**Determination of the biaxial strain in the (001) plane at which LuYTa2O8 (C2) attains a specified strain normal to the plane**

At which biaxial strain in the (001) plane does the strain normal to the plane of LuYTa2O8 (C2) come to -2.1 %, to within 0.2 %? This is answered here by r2SCAN calculations using VASP 6.6.1. Only the settings -2.4, -1.2, +1.2 and +2.4 % can be used for runs.

At -1.2 %, a value of 1.0 % is obtained. A value that is too high has been obtained up to this point. Given that a crystal that is stretched in a plane usually gets thinner across it, the next run is made at +1.2 %. The result is -1.0 %. A straight line through the last two runs reaches the target at about +2.5 %. The nearest available setting, +2.4 %, gives -2.1 %. With this result inside the tolerance, the search is complete after three runs.